The question addressed here is which biaxial strain in the (0001) plane gives Ga3InSbN3 (P3m1) an in-plane stress of -6.0 GPa, with a tolerance of 0.6 GPa. The answer is obtained from rev-vdW-DF2 calculations in VASP. Calculations are available only at the following settings: -2, -1, +1 and +2 %.

At +2 %, the starting point, the calculation returns 5.3 GPa. The present value is too high. As more stretching needs more tensile stress, the appropriate next setting is +1 %. The calculation at this setting gives 2.8 GPa. Fitting a straight line to the two most recent runs gives an estimate of about -2.5 %. The nearest setting that can be used is -2 %, where the result is -6.3 GPa. As this lies within the tolerance, the search terminates here.